Control of the lattice parameter a of In8Sb3As2P3 (Pm) by share of In replaced by Al

At which share of In replaced by Al does the lattice parameter a of In8Sb3As2P3 (Pm) reach 7.095 Å, within 0.030 Å? We answer this with r2SCAN calculations in VASP 6.6.1. The accessible settings are restricted to 0, 12.5, 62.5, 87.5 and 100 %.

The run at 62.5 % returns 7.258 Å. A second point is needed, as the value is too high and its trend unknown. At 12.5 %, it is 7.533 Å.

A straight line through the last two runs reaches the target at about 92 %. The nearest available setting, 87.5 %, gives 7.143 Å. Linear estimation puts the target at about 97 %. The nearest setting available is 100 %, giving 7.076 Å. The result lies within tolerance, so the search stops after four runs.